### Setting the mean nearest-neighbour distance of Ge2SnTe3 (P-3m1) through the biaxial strain in the (0001) plane

This workflow searches for the biaxial strain in the (0001) plane that brings the mean nearest-neighbour distance of Ge2SnTe3 (P-3m1) to 3.064 Å (tolerance 0.002 Å). Each run is a PET-OMat-S calculation in UPET. Runs are possible at -2, -1, 0, +1 and +2 % and at no other setting.

The search begins with a run at 0 %. The result is 3.042 Å.
Because stretching a crystal usually moves its atoms apart and the current value is too low, the workflow selects +1 % as the next setting. It returns 3.052 Å.
A linear estimate from the last two results puts the target at roughly +2.2 %, so the next run is at +2 %. It gives 3.063 Å.
The value of 3.063 Å at +2 % is within tolerance, so the search is complete after three runs.